### Adjusting thickness of a hydrogen-capped film with (110) faces to reach a chosen minimum direct gap in SiGe (zinc blende)

Which thickness of a hydrogen-capped film with (110) faces brings the minimum direct gap of SiGe (zinc blende) to 0.78 eV, within 0.03 eV? Calculations with PBEsol, done in VASP, settle this. These calculations start from structures relaxed with another method, r2SCAN. The available settings are 4, 9.9, 15.9 and 21.8 Å. No other setting can be run.

The search starts at 9.9 Å. The result is 0.97 eV. Too high. With one run, the way to go is unclear. The second run, at 4 Å, gives 2.08 eV. Wrong direction. Next run on the other side, at 15.9 Å: 0.76 eV. This is close enough. The search stops.